Calculations with PET-OMat-S in UPET 0.3.1 are used to identify which of 10 crystals of space group Fm-3m has a formation energy of 1.860 eV/atom, to within 0.100 eV/atom. They are done one candidate at a time.

The following table gives the volume per atom of the candidates, as obtained in earlier calculations.

| candidate | volume per atom (Å³) |
|---|---|
| Au7Mo | 17.94 |
| NaIn3 | 26.82 |
| ZrC12 | 7.25 |
| Li2PtCl6 | 24.49 |
| SrLaNi2S6 | 19.00 |
| Sc6Cr2CN | 17.97 |
| Sr2NiWS6 | 20.91 |
| LaH3 | 10.80 |
| K2MgZnH6 | 12.25 |
| GaRu3 | 14.19 |

Since earlier results for crystals of space group Fm-3m show that a larger volume per atom mostly comes with a lower formation energy, the candidates are chosen with this in mind.

The search opens with SrLaNi2S6. Its formation energy is -0.911 eV/atom.

Too low. We move to a smaller volume per atom and take LaH3, whose volume per atom is 10.80 Å³. The result is -0.611 eV/atom.

This is too low, so a crystal with a smaller volume per atom is chosen next: ZrC12, with a volume per atom of 7.25 Å³. It gives 2.144 eV/atom.

After three runs, the search ends without a match. The results so far, together with the rule that guided the search, place the wanted crystal at a volume per atom between 7.25 Å³ and 10.80 Å³, yet none of the remaining candidates falls within that interval. The closest result was obtained for ZrC12, at 2.144 eV/atom.